Identifying, among crystals of space group Pm-3, a crystal with the required longitudinal speed of sound

Among 12 crystals of space group Pm-3, we seek one whose longitudinal speed of sound is 6.228 km/s within 0.080 km/s, calculating candidates one by one with PET-OMAD-S in UPET.

Previous calculations provide the volume per atom for all of the candidates. These values are given below.

```
candidate  volume per atom (Å³)
Ta6SnSb                  18.046
CuPtMo6                  14.797
GaMo6Bi                  15.905
GaMo6P                   14.393
Nb6IrSn                  17.407
GaMo6As                  14.783
TaW7                     16.184
Nb6AlPt                  16.937
GaMo6Sb                  15.499
Ta6AlPt                  16.918
PtIrMo6                  15.137
AlPtW6                   15.348
```

In earlier results for crystals of space group Pm-3, the volumes per atom and longitudinal speeds of sound have mostly moved in opposite directions, a larger volume per atom usually meaning a lower longitudinal speed of sound. The selection follows this pattern. For CuPtMo6, the first crystal calculated, the longitudinal speed of sound is 5.759 km/s. The next candidate, GaMo6P, has a smaller volume per atom, namely 14.393 Å³, since the last result was too low. Its value is 6.534 km/s. A straight line through the last two results puts the target at a volume per atom of about 14.553 Å³. Of the remaining candidates, GaMo6As comes nearest (14.783 Å³), and it gives 6.301 km/s. The target of 6.228 km/s is matched to within the tolerance, and the search among the crystals stops here.